Calculations with PET-OMAD-S in UPET 0.3.1 are used to find the biaxial strain in the (11-20) plane at which the density of PtSb (NiAs type) comes to 12.884 g/cm³, within 0.020 g/cm³. The choice of setting is confined to -2, -1, 0, +1 and +2 %, as runs cannot be performed anywhere else.

A first run was made at 0 %, giving 12.779 g/cm³. The value obtained so far is too low. Since stretching a crystal usually lowers its density, the next run is made with −1 %, which gives 12.887 g/cm³. The result lies within the tolerance of the target, and no further runs are made. In total, two runs were required. From interpolation between the runs, exactly 12.884 g/cm³ is estimated to occur at about −0.97 %.